Our question: which of 13 crystals of space group Imm2 has a band gap of 2.956 eV, within 0.200 eV? We calculate the band gap for one candidate at a time, with G0W0@PBE in VASP 6.6.1. All structures had already been relaxed with PBEsol. The calculations here used those structures. The table below lists the mean atomic mass of each candidate. These values are already known.

\begin{tabular}{lr}
\hline
candidate & mean atomic mass (u) \\
\hline
KNO2 & 21.3 \\
ScGaInN3 & 45.3 \\
ScAlInN3 & 38.1 \\
LiNO2 & 13.2 \\
Si2Ge & 42.9 \\
Mg2Hg3Se5 & 104.5 \\
Si5Sn & 43.2 \\
Ga2InAsP2 & 65.2 \\
AlGaInAs3 & 72.7 \\
Al2GaSb2As & 73.7 \\
Si2Ge3Sn & 65.5 \\
AgNO2 & 38.5 \\
Al2GaSb3 & 81.5 \\
\hline
\end{tabular}

Among crystals of space group Imm2, a higher mean atomic mass mostly goes with a smaller band gap. This guides our choice.

First up: Al2GaSb3. We get a band gap of 1.356 eV. With the result below the target, the search moved to Ga2InAsP2, whose mean atomic mass is lower at 65.2 u, and obtained 1.486 eV. Since the value is too low, a crystal with a lower mean atomic mass is chosen next. This is ScGaInN3, with 45.3 u, and it gives 1.883 eV. To bring the value up, the next candidate has a lower mean atomic mass: ScAlInN3 (38.1 u). The result is 3.108 eV. That is our crystal. In total we made four runs.